### Selecting among crystals of four elements a crystal with a prescribed band gap

Among 13 crystals of four elements, one is sought whose band gap equals 3.5 eV within 0.1 eV. The candidates are calculated one after the other with PBE in GPAW 26.7.0. The geometries used here come from a relaxation carried out beforehand with PBEsol. Already known for all candidates is the mean atomic mass, listed in the table below.

```json
[
  {"candidate": "HfTi2CN2", "structure": "I4/mmm", "mean atomic mass (u)": 52.37},
  {"candidate": "Ba3Sn4PbO12", "structure": "Pmm2", "mean atomic mass (u)": 64.30},
  {"candidate": "ScAl2GaN4", "structure": "P2/m", "mean atomic mass (u)": 28.08},
  {"candidate": "Sc2SnPbO6", "structure": "Pmm2", "mean atomic mass (u)": 51.18},
  {"candidate": "In5Ni2AuPd2", "structure": "Pm", "mean atomic mass (u)": 110.13},
  {"candidate": "SnPb2TeSe2", "structure": "Imm2", "mean atomic mass (u)": 136.44},
  {"candidate": "BaPd2SeC", "structure": "P4mm", "mean atomic mass (u)": 88.23},
  {"candidate": "Ga4SbAs2P3", "structure": "Cm", "mean atomic mass (u)": 64.34},
  {"candidate": "CsCNO", "structure": "Pnma", "mean atomic mass (u)": 43.73},
  {"candidate": "Al6GaInAs8", "structure": "Imm2", "mean atomic mass (u)": 59.11},
  {"candidate": "Al2GaBN4", "structure": "P3m1", "mean atomic mass (u)": 23.82},
  {"candidate": "Zr2Ta3CrN6", "structure": "P3m1", "mean atomic mass (u)": 71.78},
  {"candidate": "Zr2HfGeO8", "structure": "Pmmm", "mean atomic mass (u)": 46.80}
]
```

Among crystals of four elements, the band gap has in earlier results mostly fallen as the mean atomic mass rises, and the search is guided accordingly. The first crystal calculated is SnPb2TeSe2, with a result of 0.0 eV. To raise the result, the search moves to a lower mean atomic mass: Al6GaInAs8, with 59.11 u, gives 1.1 eV. The result lies below the target. The next choice is therefore Al2GaBN4, whose mean atomic mass of 23.82 u is lower. Its result is 3.5 eV. This crystal is therefore the one sought, and the search ends.